Here's the question. At what strain along [001] under uniaxial stress does the maximum atomic spin moment of FeSn2 (I4/mcm) reach 1.67 μB, within 0.01 μB? We answer it with PBEsol calculations in GPAW 26.7.0. Runs are possible at -2, -1, 0, +1 and +2 %. That's the full list.

We start at 0 %. That gives 1.63 μB. That's too low. One run doesn't tell us which way to go. So we try -1 % next. It gives 1.60 μB. Draw a straight line through the last two runs. It hits the target at about +1.3 %. The nearest setting we can use is +1 %. There we get 1.65 μB. A linear estimate from the last two runs says about +1.8 %. Closest available is +2 %. It gives 1.68 μB. That is within the tolerance. We stop here.

Let's put all the runs in one table, first to last.

```
strain (%),max. spin moment of an atom (μB)
0,1.63
-1,1.60
1,1.65
2,1.68
```